## A target band gap among crystals of four elements

Among 10 crystals of four elements, we look for a band gap of 2.960 eV, within 0.100 eV. Calculations with LDA in SIESTA handle one candidate at a time. The atomic positions and cells come from an earlier relaxation with HSE06. The following table lists the known mean atomic mass of each candidate:

```
candidate,structure,mean atomic mass (u)
AlGaAg2O4,P-3m1,47
Sc3Ga3WO12,R3,38
SrGe2PbO6,R-3m,54
AlGaAg2Se4,I-4,79
Sc3In3WO12,R3,45
Sc3Al3WO12,R3,31
AlGaAu2Se4,I-4,101
CuAg3Sb4S8,Pm,71
Ba2TaBiO6,C2/m,76
AlGaCu2Se4,I-4,67
```

Among crystals of four elements, a higher mean atomic mass usually goes with a smaller band gap. The search uses this as a guide.

The search opens with CuAg3Sb4S8. Its band gap is 0.902 eV.

This is below the target. A candidate with a lower mean atomic mass should help, and Sc3Ga3WO12 has one, at 38 u. Its result is 3.307 eV.

A straight line through the last two results puts the target at a mean atomic mass of about 43 u. Of the candidates left, Sc3In3WO12 comes nearest, at 45 u. It gives 2.980 eV.

This crystal is the one the search was looking for.